We want to find the pressure at which the density of Ba2LaTaO6 (R-3) comes to 8.0 g/cm³, to within 0.1 g/cm³, and use PET-OMAD-S calculations in UPET for this purpose. Runs exist for 0, 4, 8 and 16 GPa and for no other settings, so the question has to be answered on this grid.

Our first run is at 0 GPa. It gives 7.1 g/cm³. Our current result is too low. We know from physics that pressure raises the density. This points to 8 GPa as the next setting, and the calculation gives 7.6 g/cm³. A straight line through the last two runs reaches the target at about 14.4 GPa. The nearest setting available is 16 GPa, which gives 8.0 g/cm³. This is within the tolerance of the target, so the search ends here.